Which pressure gives the wanted lattice parameter c for MgSnO2 (P4mm)

The task is to find the pressure at which the lattice parameter c of MgSnO2 (P4mm) reaches 4.4344 Å, within 0.0200 Å. Calculations with PBE+D3(BJ) in ABINIT answer it. Settings are fixed in advance. They are 0, 1, 2 and 4 GPa, and runs are possible at these only.

At 0 GPa, the first calculation gives 4.5960 Å. So far the result is too high. Since pressure usually shortens the lattice parameters, the search moves to 1 GPa. That run gives 4.4208 Å.

The target is met. The search ends here, after two runs. Between the runs, interpolation places exactly 4.4344 Å at roughly 0.92 GPa.